The strain along [100] under uniaxial stress is varied until the minimum direct gap of YAlGaN3 (Cm) equals 2.489 eV to within 0.006 eV. Each run is a calculation with PBEsol in GPAW. Prior to these calculations, all structures were relaxed with PBE. The set of admissible settings is restricted to -1.5, 0, +1.5 and +3 %.

The search begins at +1.5 %, where the result is 2.448 eV.

Being below the target, this result calls for a second run to show the direction of change. At 0 %, the value is 2.490 eV.

This result is within the tolerance, and the search ends after two runs.